We sought the share of Ge replaced by Li at which the lattice parameter a of Ge (P6_3/mmc) reaches 4.0196 Å, within 0.0050 Å. The lattice parameter a was calculated with PBEsol in GPAW. Only 0, 1.39, 3.12 and 12.5 % are available as settings for the runs.

Starting at 1.39 %, we obtain 4.0035 Å.

This is too low. To find the direction, we made a second run at 0 %, which gives 4.0172 Å.

The result is close enough to 4.0196 Å, so no further runs were needed.